## Tuning the mean nearest-neighbour distance of ScGa3In2N6 (Cm) by share of Ga replaced by Al

Calculations with PET-OMat-S in UPET were used to locate the share of Ga replaced by Al at which the mean nearest-neighbour distance of ScGa3In2N6 (Cm) came to 2.0039 Å, within 0.0020 Å. Only the settings 0, 33.3, 66.7 and 100 % were available for the calculations.

The search began at 66.7 %, which gave 1.9857 Å.

As the value lay below the target and its dependence on the setting was not yet known, a second point at 33.3 % was calculated. It gave 2.0045 Å.

This met the target of 2.0039 Å within the tolerance, completing the search after two runs.

Interpolating between the runs gave about 34.4 % as the setting for exactly 2.0039 Å.